A target band gap among crystals of space group P3m1 that contain nitrogen

Question: which of 10 crystals of space group P3m1 that contain nitrogen has a band gap of 2.711 eV, within 0.100 eV? The band gap is calculated with PBE+rVV10L in VASP 6.6.1, one candidate at a time. Earlier calculations give the volume per atom of each candidate:

```
candidate  volume per atom (Å³)
Zn2NCl                     17.0
GaAlN2                     11.1
YAlInN3                    12.0
ScAlN2                     12.5
YScInN3                    13.0
YGaInN3                    12.4
Zn2IN                      20.2
Hf2MoCN2                   11.4
AlBN2                       8.3
InAlN2                     13.2
```

For crystals of space group P3m1 that contain nitrogen, a larger volume per atom has mostly gone with a smaller band gap in earlier results, and the choice follows this.

Starting with YAlInN3, the calculation gives 1.573 eV. To raise the result, the next crystal has a smaller volume per atom: AlBN2, 8.3 Å³, giving 4.167 eV. The last two results give a linear estimate of about 10.4 Å³ for the volume per atom. Among the rest, GaAlN2 (11.1 Å³) is nearest. It gives 2.700 eV. This is the crystal sought, and the search stops here after three runs.